Finding the pressure that gives Rh (hcp) a chosen Fermi velocity

The question here is which pressure sets the Fermi velocity of Rh (hcp) to 4.021 ×10⁵ m/s, within 0.006 ×10⁵ m/s, and we answer it with PBEsol calculations in CP2K. Only the settings 0, 1.5, 3, 4.5 and 6 GPa are open to calculation.

Our first run uses 0 GPa and returns 3.993 ×10⁵ m/s.
A first result below the target at the outermost setting leaves only one direction open. The search therefore turns to 1.5 GPa and finds 4.023 ×10⁵ m/s.
The value falls within the tolerance, and the search concludes here.
The runs, interpolated, give about 1.40 GPa for exactly 4.021 ×10⁵ m/s.